The question is at which biaxial strain in the (001) plane the density of Si (Ia-3) reaches 2.69 g/cm³, within 0.01 g/cm³. This is answered by calculations with LDA in SIESTA 5.4.2. Apart from -2, -1, 0, +1 and +2 %, no settings are accessible to the runs.

The first run, at +1 %, gives 2.57 g/cm³. The value so far is too low. Since stretching a crystal usually lowers its density, the next run uses −1 %, which gives 2.65 g/cm³. A straight line through the last two runs reaches the target at about −2.0 %. The nearest available setting is −2 %, which gives 2.69 g/cm³. This falls within the tolerance, so the search is complete after three runs.